## ZnCdO2 (I4_1/amd): adjusting the pressure to set the volume per atom

To find the pressure at which ZnCdO2 (I4_1/amd) has a volume per atom of 10.9 Å³ (within 0.1 Å³), I ran PBEsol calculations in SIESTA. Only 0, 2.5, 5 and 10 GPa are available as settings for the runs.

The first run, at 0 GPa, gives 11.4 Å³. So far the value is too high. The next setting follows from the fact that pressure lowers the volume per atom, which points to 2.5 GPa. Its result is 11.2 Å³. A linear estimate from the last two points puts the target near 6.2 GPa. The closest setting that can be run is 5 GPa, and it gives 11.1 Å³. Linearly, the last two runs point to about 10.0 GPa. The nearest setting is 10 GPa, and the calculation there gives 10.8 Å³. That meets the target of 10.9 Å³: at 10 GPa the value is 10.8 Å³, after four runs in total.